Search over biaxial strain in the (110) plane for a chosen in-plane stress of SiGe (zinc blende)

This search looks for the biaxial strain in the (110) plane at which the in-plane stress of SiGe (zinc blende) hits −3.0 GPa to within 0.3 GPa, using PBE as implemented in CP2K 2026.2. Runs are possible only at -1.6, -0.8, +0.8 and +1.6 %.

The first run, at −0.8 %, gives −1.4 GPa. The current result is too high. It helps to recall that more stretching needs more tensile stress. Following that, we moved to −1.6 %, with a result of −2.9 GPa. This is close enough to the target of −3.0 GPa, and the search stops after two runs.